This section searches for the pressure that brings the change in volume per atom of Se2C (rutile) to -17.85 %, to within 0.70 %, using rVV10 calculations in Quantum ESPRESSO. Only the settings 1.5, 3, 4.5 and 6 GPa are available for runs.

At 1.5 GPa, the first run yields -11.58 %. The first run used a setting at one end of the available range, and its result was too high. Only settings on one side of it remain, so the next run uses 3 GPa, which gives -17.72 %. This meets the target of -17.85 % within the tolerance, and no further runs are needed.